Calculations with PBEsol in VASP were used to find the strain along [110] under uniaxial stress at which the volume per atom of VAl3 (I4/mmm) is 14.332 Å³, within 0.010 Å³. The setting can only take the values -2.4, -1.6, -0.8 and 0 %.

I began at -1.6 % and got 14.240 Å³.

Current result: too low. Stretching a crystal usually gives it more volume, so the correction points one way, and -0.8 % is the next run. It gives 14.330 Å³.

This is on target: 14.330 Å³ at -0.8 %. Total: two runs.